This section records a search for the biaxial strain in the (001) plane that brings the volume per atom of NbMnAlCo (F-43m) to 13.190 Å³, with a tolerance of 0.010 Å³. All runs use MACE-MPA-0 in MACE 0.3.16. Calculations are available only at the following settings: -1.5, -1, -0.5 and 0 %.

Starting at 0 %, the result is 13.291 Å³. The next run uses -0.5 % and gives 13.223 Å³. This choice follows from the value so far being too high, since stretching a crystal usually gives it more volume. The last step went the right way but not far enough, so the next run is at -1.5 %. It gives 13.102 Å³. Drawing a straight line through the last two results gives about -0.77 % for the target. The run is made at -1 %, the nearest available setting, and yields 13.159 Å³. The search ends without a suitable setting. The target of 13.190 Å³ lies between the results for the adjacent settings -1 % and -0.5 %, yet both fall outside the tolerance. The closer of the two is -1 %, with 13.159 Å³. A straight line between them reaches the target at roughly -0.76 %.